Finding the shear strain between [110] and [001] at which C (diamond) attains a chosen maximum zone-centre phonon frequency without LO shift

The aim here is to find at which shear strain between [110] and [001] the maximum zone-centre phonon frequency without LO shift of C (diamond) comes to 1350.5 cm⁻¹, within 3.0 cm⁻¹. I answer this with PBEsol calculations in VASP. Calculations can be carried out only at the following settings: 0, +1.8, +3.6 and +5.4 %.

I began at 0 % and obtained 1306.0 cm⁻¹.

My first run, at an end of the range of settings, fell short of the target. With every remaining setting on one side of it, I continued with +3.6 % and obtained 1352.5 cm⁻¹.

This is close enough to 1350.5 cm⁻¹ to fall within the tolerance, so no further runs were needed.

If I interpolate between the runs, I obtain about +3.45 % as the setting giving exactly 1350.5 cm⁻¹.